A worked example: screening crystals that contain carbon by shear modulus

Which of these 10 crystals that contain carbon has a shear modulus of 112 GPa, to within 6 GPa? To find out, we calculate the shear modulus for one candidate at a time, using PET-OMAD-S in UPET.

Earlier calculations give us the formation energy of every candidate. These values are collected in the following table.

```
candidate	structure	formation energy (eV/atom)
Zr3SnC4	P-43m	0.0950
Ta2NbC3	Immm	-0.6730
HfTaVC3	P3m1	-0.7333
Si6SnC3	Cm	0.4006
LiGaC	P6_3/mmc	0.2364
Ti2Ta2VC5	R-3m	-0.7828
ZrNb3CN3	Amm2	-1.2512
GeSn4C3	Amm2	0.7696
V2W2B3C	Cm	-0.4994
Hf3W3C5N	P31m	-0.4062
```

Earlier calculations on crystals that contain carbon show a trend that guides our choice: crystals of this kind with a higher formation energy mostly have a lower shear modulus.

We start with HfTaVC3, whose shear modulus comes out as 183 GPa. The result is above the target. Moving to a higher formation energy leads to Zr3SnC4, whose formation energy is 0.0950 eV/atom. The calculation gives 40 GPa. The last two results define a straight line, and that line meets the target at a formation energy of about -0.3220 eV/atom. Of the remaining candidates, Hf3W3C5N, with -0.4062 eV/atom, is the best match. It gives 148 GPa. Here the search stops without a result. If we follow the rule that guided it and look at the values gathered so far, the formation energy we are after should be between -0.4062 eV/atom and 0.0950 eV/atom. No untried candidate sits inside those bounds. Of all the crystals we computed in three runs, Hf3W3C5N came closest, with a value of 148 GPa.